Aim: find the biaxial strain in the (001) plane at which Mg2GeO4 (spinel) has a band gap of 4.972 eV, within 0.010 eV. Calculations with HSE06@PBE in GPAW 26.7.0. The crystal structures were relaxed beforehand with PBEsol. Available settings for the runs: 0, +0.75, +1.5 and +2.25 %. No other values can be run.

Initial setting 0 %. Result: 5.136 eV.
The starting setting was the end of the available range, and its value was too high. The search can move in one direction only. Next: +0.75 %, giving 5.055 eV.
Straight-line estimate: +1.52 %. Next run at the nearest available setting, +1.5 %. Result 4.978 eV.
The target was 4.972 eV, and this result is within tolerance. Done.